# Reaching a target density in FePd (NiAs type) by varying the biaxial strain in the (0001) plane

We want the biaxial strain in the (0001) plane at which FePd (NiAs type) has a density of 10.423 g/cm³. A deviation of up to 0.030 g/cm³ is acceptable. The calculations use PBEsol in VASP. Only the settings -2, -1, 0, +1 and +2 % are open to us.

We begin at 0 %. The result is 10.172 g/cm³. So far the value is too low. We know that stretching a crystal usually lowers its density. The search therefore moves to -1 %. The result is 10.304 g/cm³.

Draw a straight line through the last two results. It meets the target near -1.9 %. We run the nearest setting, -2 %, and get 10.440 g/cm³. This falls within the tolerance. No further runs are needed.